Finding the biaxial strain in the (0001) plane that gives ZrTi2N3 (P-3m1) a chosen strain normal to the plane

The biaxial strain in the (0001) plane is varied until the strain normal to the plane of ZrTi2N3 (P-3m1), calculated with PBEsol in VASP 6.6.1, lies within 0.20 % of 2.54 %. Calculations are available only at -3, -1.5, +1.5 and +3 %.

The first result, at −1.5 %, is 1.21 %.

So far the result is too low, and a crystal that is stretched in a plane usually gets thinner across it. The search therefore continues with −3 %, giving 2.46 %. The search therefore ends, since the result is within the tolerance.